Finding the biaxial strain in the (001) plane that gives K3TaNb2O9 (Cmmm) the wanted minimum direct gap

Our question is this: which biaxial strain in the (001) plane brings the minimum direct gap of K3TaNb2O9 (Cmmm) to 1.861 eV, to within 0.008 eV? To find out, we run calculations with PBEsol in GPAW 26.7.0. The available settings are -0.8, 0, +0.8 and +1.6 %, and runs can only be done at these values.

The calculation at 0 % comes first and gives 1.968 eV.

The result is too high, but a single run does not show which way to move. A second run at +0.8 % gives 1.864 eV.

This result is within the tolerance, and we are done after two runs.